The target is a Young's modulus of 119.5 GPa, with a tolerance of 8.0 GPa, among 10 crystals that contain oxygen. Each candidate is calculated separately with MACE-MPA-0 in MACE 0.3.16.

Earlier calculations already provide the volume per atom of all candidates:

| candidate | structure | volume per atom (Å³) |
|---|---|---|
| Ba2SrHf3O9 | P4/mmm | 14.641 |
| Ba3Ta2PbO9 | P-3m1 | 16.475 |
| Sr2HfTiO6 | C2/m | 13.082 |
| ZrS2O6 | Pa-3 | 17.304 |
| AuB3O6 | C2 | 12.324 |
| Y3InO6 | Pc | 14.055 |
| CaAl2PbO6 | P4/mmm | 11.044 |
| Zr3Hf2Pb5O15 | R3m | 15.064 |
| Ba2SnPbO6 | C2/m | 15.521 |
| TiSiO4 | Pmn2_1 | 9.314 |

For crystals that contain oxygen, earlier results link a larger volume per atom to a lower Young's modulus in most cases. This is used to pick the next candidate. I started with ZrS2O6 and got a Young's modulus of 47.0 GPa. To bring the value up, the next candidate has a smaller volume per atom: Ba2SnPbO6 (15.521 Å³). The result is 120.8 GPa. This is close enough to 119.5 GPa, and the search ends here after two runs.